### Tuning the volume per atom of ZnGeN2 (R3m) by means of the strain along [0001] under uniaxial stress

This workflow searches for the strain along [0001] under uniaxial stress that brings the volume per atom of ZnGeN2 (R3m) to 12.052 Å³ (tolerance 0.020 Å³). Each run is a PBE calculation in CP2K. Runs are possible at -2, -1, 0, +1 and +2 % and at no other setting.

The first run, at 0 %, gives 12.120 Å³.

Because stretching a crystal usually gives it more volume and the current value is too high, the workflow selects −1 % as the next setting. It returns 12.046 Å³.

This meets the target of 12.052 Å³ within the tolerance, which concludes the search.

Between the runs made, the value of 12.052 Å³ itself would be reached at approximately −0.92 %.